### Lattice parameter b of FeC5O5 (C2/c) as a function of pressure

Goal: find the pressure at which the lattice parameter b of FeC5O5 (C2/c) reaches 6.2263 Å, within 0.0200 Å. Calculations with rVV10 in the unnamed code. The available settings are 0, 1.5, 3 and 6 GPa, and no others can be run.

The starting run, at 0 GPa, yields 6.6792 Å. As pressure usually shortens the lattice parameters, a value that is too high calls for a step toward 3 GPa. That run gives 6.3669 Å. Continuing past the last setting, 6 GPa gives 6.2124 Å. This result is close enough to 6.2263 Å, and the search ends. For exactly 6.2263 Å, interpolation gives about 5.73 GPa.

The table below lists every run from this entry in order of execution.

```
pressure (GPa)   b (Å)
0               6.6792
3               6.3669
6               6.2124
```